For Si (diamond), we want the shear strain between [110] and [001] at which its mean nearest-neighbour distance equals 2.3466 Å within 0.0010 Å. Runs with PBEsol in GPAW settle this. The settings available for the runs were 0, +1.8, +3.6 and +5.4 %, and no others.

At 0 %, the first calculation gives 2.3558 Å.

Because the starting setting was already at the edge of the range, a result that is too high leaves the search with only one direction to move in. Trying +1.8 % next gives 2.3468 Å. Since the result now agrees with the target within the tolerance, no further runs are needed.